For KLiTa2O6 (R3), the pressure was sought at which the minimum direct gap equals 4.859 eV, within 0.003 eV. The answer was obtained from HSE06@PBE calculations in GPAW. Structural relaxation had been carried out beforehand with PBEsol. Runs can only be carried out at the following settings: 0, 3, 6 and 9 GPa.

The search was started at 3 GPa, where 4.818 eV was obtained. Too low a value was obtained, and one run does not show which way to go. A second run at 9 GPa gave 4.864 eV. Between 3 GPa and 9 GPa the target is passed, so the next run was placed at 6 GPa, which gave 4.850 eV. No setting was found that meets the tolerance. The target of 4.859 eV lies between the results for the neighbouring settings 6 GPa and 9 GPa, but neither is close enough. The closest is 9 GPa, with 4.864 eV. A straight line between the two results reaches the target at about 7.9 GPa.

The table below gives every run mentioned above, in the sequence in which it was carried out.

```
pressure (GPa)  minimum direct gap (eV)
3                                 4.818
9                                 4.864
6                                 4.850
```